Which biaxial strain in the (0001) plane gives ZrSi (NiAs type) a density of 4.94 g/cm³, within 0.01 g/cm³? To find out, we ran LDA calculations in CP2K 2026.2 at several settings. The calculations are restricted to the following settings: -1.6, -0.8, 0, +0.8 and +1.6 %.

We begin at 0 %, which yields 5.04 g/cm³. Because stretching a crystal usually lowers its density, a result that is too high tells us which side of the range to try next. We therefore choose +0.8 % and obtain 4.99 g/cm³. Based on a linear estimate through the last two runs, the target should lie at about +1.60 %. At +1.6 %, the nearest available setting, the result is 4.95 g/cm³. This is within the tolerance, and the search ends with three runs in total.